### Screening crystals of space group P6_3/mmc for a target elastic constant C12

To find a crystal among 10 crystals of space group P6_3/mmc whose elastic constant C12 equals 90 GPa within 6 GPa, we calculated the elastic constant C12 candidate by candidate using MACE-MPA-0 in MACE 0.3.16.

The candidates and their volume per atom, taken from earlier calculations, are summarised in the following table.

```
candidate  volume per atom (Å³)
Zr2RuC                    15.70
La2MgPb                   31.75
Nb2SiAs                   17.34
Zr2VN                     15.79
CoCuSn                    14.46
Hf2RuC                    15.17
Ti2RuC                    12.67
CaInAs                    25.87
Li9Pb4                    20.54
Ta3RuC2                   12.97
```

For crystals of space group P6_3/mmc, a larger volume per atom has mostly been found alongside a lower elastic constant C12 in earlier results, which informed the order in which candidates were examined.

The initial calculation, for Ti2RuC, gives 136 GPa. This is above the target, so we turned to a crystal with a larger volume per atom, namely Nb2SiAs (17.34 Å³), which gives 90 GPa. This candidate is accordingly the crystal in question, which brought the search to an end.